Tuning the volume per atom of Ba3B2As4 (P2_12_12_1) by biaxial strain in the (010) plane

The aim is the biaxial strain in the (010) plane at which Ba3B2As4 (P2_12_12_1) has a volume per atom of 30.868 Å³, within 0.070 Å³. Runs with PBEsol in the unnamed code are used to find it. Runs are available only at -2, -1, 0, +1 and +2 %.

A first calculation at 0 % yields 30.177 Å³. It is known that stretching a crystal usually gives it more volume. The value so far being too low, +2 % was chosen next and gave 30.905 Å³. The target of 30.868 Å³ is met within the tolerance, and the search is complete. The runs, interpolated, put exactly 30.868 Å³ at about +1.90 %.